This section finds the biaxial strain in the (001) plane at which ZnHgPI (Pmm2) has a volume per atom of 27.806 Å³, within 0.050 Å³. The runs use PBEsol in GPAW 26.7.0. Values can be obtained at -2, -1, 0, +1 and +2 %, but not in between.

The first setting is +2 %. It gives 28.564 Å³.
The next run uses +1 % and gives 28.328 Å³. This choice follows from the last result, which was too high, and from the fact that stretching a crystal usually gives it more volume.
By a linear estimate from the last two runs, the target lies at about -1.2 %. The next run is at -1 %, the closest setting. It gives 27.827 Å³.
The target is met at -1 %, with 27.827 Å³. In total, three runs were made.

Every run described so far appears in the table below, in the order in which it was done.

| strain (%) | volume per atom (Å³) |
|---|---|
| 2 | 28.564 |
| 1 | 28.328 |
| -1 | 27.827 |